This record covers a search among 11 crystals of space group Amm2 for a maximum zone-centre phonon frequency without LO shift of 233.1 cm⁻¹ within 20.0 cm⁻¹. The maximum zone-centre phonon frequency without LO shift of each candidate was calculated individually, using SevenNet-0 in SevenNet.

Previously calculated mean nearest-neighbour distances of the candidates are listed below.

```
candidate,mean nearest-neighbour distance (Å)
Ga3InP4,2.4080
Ge4Sn3Pb,2.6892
CaHf2PbO6,2.1279
KYHf2O6,2.1484
MnFeNi9Pt,2.4678
KLaTi2O6,2.0667
ZnBe3O4,1.6682
K2CuAuO4,2.0787
KYTi2O6,2.0195
Al2GaBAs3N,2.0217
KYZr2O6,2.1664
```

Previous results for crystals of space group Amm2 had shown that a larger mean nearest-neighbour distance was mostly accompanied by a lower maximum zone-centre phonon frequency without LO shift, and the next pick was based on this.

KLaTi2O6 was calculated first. Its maximum zone-centre phonon frequency without LO shift came out at 687.6 cm⁻¹. With the result too high, the search moved to a larger mean nearest-neighbour distance: MnFeNi9Pt (2.4678 Å), which gave 269.6 cm⁻¹. Since the value exceeded the target, Ge4Sn3Pb was chosen for its larger mean nearest-neighbour distance of 2.6892 Å. The result was 187.6 cm⁻¹. The search was closed after three runs with no crystal found. The guiding rule and the results placed the required mean nearest-neighbour distance between 2.4678 Å and 2.6892 Å. No remaining candidate had a mean nearest-neighbour distance in that interval. The nearest value recorded was 269.6 cm⁻¹, for MnFeNi9Pt.